Search among crystals that contain cadmium for a specified transverse speed of sound

Calculations with PET-OMAD-S in UPET were performed for one candidate at a time, in order to identify among 10 crystals that contain cadmium one whose transverse speed of sound is 1.73 km/s, within 0.03 km/s.

For each candidate, the volume per atom is known from previous calculations and is shown in the table below.

| candidate | structure | volume per atom (Å³) |
|---|---|---|
| Cd4Te3Se | Cm | 32.670 |
| ZnAl4CdSe8 | C2 | 24.406 |
| Mg2Cd3Ag3 | P-6m2 | 18.355 |
| ZnCdO2 | P3m1 | 13.858 |
| ZnCd4Se5 | Cm | 26.878 |
| K4CdBi2 | R-3m | 45.667 |
| Be5CdTe6 | P31m | 23.820 |
| In2CdSe4 | I-4 | 28.211 |
| Cd2SeS | P-4m2 | 26.384 |
| CdPb4Te2Se3 | Cm | 28.962 |

For crystals that contain cadmium, earlier results indicate that the transverse speed of sound is mostly lower where the volume per atom is larger. This was taken into account when the candidates were chosen.

The search was begun with ZnCdO2, for which 2.05 km/s was obtained.

As the value exceeded the target, Be5CdTe6, whose volume per atom is larger at 23.820 Å³, was calculated next and gave 2.37 km/s.

Contrary to expectation, the result for Be5CdTe6 lies further from the target, so the volume per atom alone is not decisive. Further candidates were then calculated. A crystal with a larger volume per atom was needed after this high value, and Cd4Te3Se, at 32.670 Å³, was calculated, giving 1.51 km/s.

According to a linear estimate, a volume per atom of about 30.406 Å³ is required. The nearest candidate left is CdPb4Te2Se3, at 28.962 Å³, which gave 1.67 km/s.

A straight line through the last two results places the target at a volume per atom of about 27.571 Å³. Of the remaining candidates, In2CdSe4 comes nearest (28.211 Å³), and it gave 1.70 km/s.

This crystal was therefore identified as the one sought, after five runs.